## Which of the crystals of space group P3m1 has the transverse speed of sound I need

Among 9 crystals of space group P3m1, I wanted one with a transverse speed of sound of 2.62 km/s, to within 0.07 km/s. The transverse speed of sound was calculated with PBEsol in GPAW 26.7.0 for one candidate at a time. Earlier calculations already give the volume per atom for all candidates. Here they are:

\begin{tabular}{lr}
\hline
candidate & volume per atom (Å³) \\
\hline
ZrGeC2 & 14.108 \\
BaGaGeH & 20.668 \\
WSiC2 & 11.545 \\
NaLi5P2 & 16.082 \\
TiMo2SiC4 & 12.091 \\
MgZnCdTe3 & 31.600 \\
ZnHgS2 & 22.227 \\
NaLi5Sb2 & 20.974 \\
NaLi5As2 & 17.468 \\
\hline
\end{tabular}

I chose the next candidate using a trend from earlier results for crystals of space group P3m1: where the volume per atom is larger, the transverse speed of sound is mostly lower.

The first candidate is ZnHgS2, and its transverse speed of sound comes out as 1.89 km/s.

That is too low, so next is a crystal with a smaller volume per atom: NaLi5As2, with 17.468 Å³. It gives 3.16 km/s.

A straight line through the last two results puts the target at a volume per atom of about 19.492 Å³. The nearest candidate left is BaGaGeH (20.668 Å³), and it gives 2.60 km/s.

This crystal is the match, and the search is finished after three runs.